For Bi (R-3m), we ask which biaxial strain in the (11-20) plane gives a density of 10.20 g/cm³, with a tolerance of 0.02 g/cm³, and answer it with mBEEF runs in VASP. Runs can be performed at -1.6, -0.8, 0, +0.8 and +1.6 %, but not at any intermediate setting.

The first calculation, at -0.8 %, yields 10.09 g/cm³. The value we have is too low, and stretching a crystal usually lowers its density. This places the next run at -1.6 %, which returns 10.20 g/cm³. This lies within the tolerance, which completes the search.